## Candidates from crystals that contain silver with a required longitudinal speed of sound

This search goes through 14 crystals that contain silver to find one with a longitudinal speed of sound of 5.79 km/s within 0.10 km/s. The calculations use PBEsol in VASP, one crystal at a time. For each candidate, the mean nearest-neighbour distance is already known from previous calculations. The values are:

\begin{tabular}{lrr}
\hline
candidate & structure & mean nearest-neighbour distance (Å) \\
\hline
Al3Ag & P-6m2 & 2.804 \\
AgWO3 & cubic perovskite & 2.109 \\
Mg3Ag2Se4 & P-43m & 2.621 \\
Y3ScAg4 & Im-3m & 3.061 \\
KAgO2 & P2\_1/c & 2.151 \\
InAg3 & Cu3Au type & 2.927 \\
Cs2YAgCl6 & P4/mmm & 2.767 \\
AgPb3 & Cu3Au type & 3.348 \\
TiAlCoAg & P4mm & 2.546 \\
Mg2Ag2SbAs & P-4m2 & 2.733 \\
CuAgCl2 & P4/mmm & 2.629 \\
SrAg2Se2 & P-3m1 & 2.777 \\
Na2AgSn & F-43m & 3.044 \\
Al3CuAg & P3m1 & 2.504 \\
\hline
\end{tabular}

In earlier results for crystals that contain silver, crystals with a larger mean nearest-neighbour distance were mostly found to have a lower longitudinal speed of sound. This is taken into account when selecting the next candidate.

A first calculation, for Mg3Ag2Se4, yields 3.85 km/s.

The result lies below the target. We therefore move to a smaller mean nearest-neighbour distance and calculate AgWO3 (2.109 Å), which yields 5.79 km/s.

This is the crystal that was looked for, so the search ends here.